The aim is to find, among 12 crystals that contain tin, a crystal with an effective electron mass of 0.22 mₑ, accepted within 0.02 mₑ. Each candidate is calculated separately with PBE, using SIESTA. Before the search begins, the minimum direct gap of each candidate is taken from earlier calculations and listed in the table that follows.

```
candidate              minimum direct gap (eV)
SiSn (R3m)                                 0.3
SnSiO4 (P-3m1)                             1.4
HfPtSn (half-Heusler)                      1.9
SiSn3O8 (P3m1)                             1.5
SiGe2SnO8 (Pmmm)                           0.9
TiSnPb2O6 (I4/m)                           2.0
BaSnO2 (P2_1/c)                            1.8
CaZr2SnO6 (P4/mmm)                         2.6
SiSn3C4 (P-43m)                            1.7
Mg4Zr2SiSnN8 (P1)                          2.6
Li2Sn2O5 (Ccc2)                            1.8
Si2GeSnO8 (Cmmm)                           1.7
```

In earlier results for crystals that contain tin, the effective electron mass mostly rises with the minimum direct gap, so that a larger minimum direct gap goes with a larger effective electron mass. The candidates are chosen accordingly.

The first candidate is TiSnPb2O6, with a calculated effective electron mass of 0.37 mₑ.

The result is above the target. The search therefore moves to a crystal with a smaller minimum direct gap, Si2GeSnO8 (1.7 eV), which gives 0.27 mₑ.

By a straight line through the two latest results, the target lies near a minimum direct gap of 1.5 eV. So next is SiSn3O8, at 1.5 eV: 0.34 mₑ.

The result for SiSn3O8 moved away from the target, against the rule of thumb, so the minimum direct gap is not all that decides the outcome. The search continues. Because the value is too high, the search turns to SnSiO4, which has a smaller minimum direct gap (1.4 eV). The calculation gives 0.41 mₑ.

The value for SnSiO4 went in the wrong direction, despite what the minimum direct gap suggested. The minimum direct gap alone does not fix the result, so the search carries on. Since the value is too high, a candidate with a smaller minimum direct gap is chosen next. This is SiGe2SnO8, whose minimum direct gap is 0.9 eV, and its result is 0.21 mₑ.

This value matches 0.22 mₑ within the tolerance, so this crystal is the one that was looked for.